Which of 10 films with (010) faces that contain arsenic has an ionisation energy of 5.31 eV, within 0.03 eV? To answer this, I calculated the ionisation energy of one candidate after another with PBEsol in VASP. The table below gives the band gap of every candidate, taken from earlier calculations.

| candidate | crystal structure | film | band gap (eV) |
|---|---|---|---|
| Al2GaBSb2As2(010) | Cm | 8.0 Å | 0.8 |
| Ga3InAs4(010) | Cm | 6.1 Å | 0.8 |
| AlGaIn3As5(010) | Cm | 4.2 Å | 1.6 |
| Al4AsP3(010) | Cm | 9.8 Å | 0.8 |
| In3Sb2As(010) | Imm2 | 13.5 Å | 0.3 |
| Ga5Sb4As(010) | Cm | 4.3 Å | 1.0 |
| AlAuAsBr(010) | Cc | 9.1 Å | 1.7 |
| AlGaIn2As3P(010) | Cm | 8.2 Å | 1.1 |
| Al5As4P(010) | Cm | 8.0 Å | 1.1 |
| Al2BAs3(010) | – | 11 Å, As at the surface | 0.5 |

To choose among the candidates, I relied on earlier results for films with (010) faces that contain arsenic: in these, the ionisation energy is mostly higher where the band gap is larger.

Starting with In3Sb2As(010), I obtain 4.59 eV. Because this is too low, I picked AlGaIn2As3P(010) next, with a larger band gap (1.1 eV). The calculation yields 5.15 eV. Since the result falls short of the target, the next candidate has a larger band gap. I took AlGaIn3As5(010) (1.6 eV) and obtained 5.23 eV. The value is below the target. Moving to a larger band gap, I calculated AlAuAsBr(010), whose band gap is 1.7 eV, and found 5.31 eV. The search therefore ends here, with this crystal as the one sought.